**Search for the biaxial strain in the (0001) plane that yields a specified band gap in Zn2TeS (P3m1)**

Runs at different values of the biaxial strain in the (0001) plane were performed with GLLB-SC in GPAW in order to bring the band gap of Zn2TeS (P3m1) to 0.68 eV, within 0.01 eV. The structures used here were obtained from a previous relaxation with PBEsol. Runs are possible at -3, -2, -1 and 0 % only, and no other settings were considered.

At 0 %, a value of 0.81 eV is obtained. With the first run placed at the extreme setting and its value too high, all remaining candidates lay on one side. Of these, −1 % was calculated next and yielded 0.78 eV. Since the last step was in the right direction but insufficient, the setting is moved on to −3 %, giving 0.67 eV. Since the deviation from 0.68 eV is within the tolerance, this setting was accepted and the search was terminated after three runs.